At what biaxial strain in the (001) plane does the band gap of Si2GeO6 (C2) come to 4.515 eV, within 0.009 eV? This is settled by calculations with PBE+D3 in CP2K. All structures used here had previously been relaxed with PBEsol. Runs could be performed at 0, +1.2, +2.4 and +3.6 % and at no other settings.

A first calculation at 0 % gives 4.575 eV. The value from the first run, made at an extreme setting, exceeds the target. With the search thus confined to one side, +2.4 % follows and gives 4.491 eV.

By a linear estimate from the last two runs, the target lies at about +1.7 %. The nearest setting, +1.2 %, yields 4.535 eV. The target of 4.515 eV lies between the results for the neighbouring settings +1.2 % and +2.4 %, yet neither comes within the tolerance. The closer is +1.2 %, with 4.535 eV, and a straight line between the two results reaches the target at about +1.7 %.